At which pressure does the mean nearest-neighbour distance of TiNi2Sn (Heusler) come to 2.616 Å, within 0.002 Å? This is found out here by a series of calculations with PBEsol, carried out in VASP. Runs are restricted to a fixed set of settings, namely 0, 2, 4, 6 and 8 GPa.

The search is started at 8 GPa, where 2.579 Å is obtained. So far the result is too low. It is known that pressure usually brings the atoms closer together. Accordingly, 4 GPa is tried next, and 2.596 Å is obtained. The next setting is found with a straight line through the last two runs, which meets the target at about −0.7 GPa. At 0 GPa, the nearest setting available, a value of 2.615 Å is obtained. The difference from the target, 2.616 Å, is now within the tolerance, so the search can be ended.